Search for the pressure that gives NbW (CsCl type) a target maximum zone-centre phonon frequency without LO shift

At which pressure does NbW (CsCl type) have a maximum zone-centre phonon frequency without LO shift of 220 cm⁻¹? A deviation of up to 2 cm⁻¹ is accepted. The search uses PET-MAD-S 1.6 calculations run in UPET. Runs are possible only at the following settings: 0, 4, 8 and 16 GPa.

Run 1: 0 GPa. Result: 187 cm⁻¹. Run 1 used the outermost setting. The value was below the target. Settings past this end do not exist. The search therefore continues inward with 8 GPa. This run gives 203 cm⁻¹.

By a straight line through the last two points, the target lies near 16.5 GPa. 16 GPa is the nearest setting available. It yields 221 cm⁻¹. The target of 220 cm⁻¹ is met within the tolerance. The search stops here.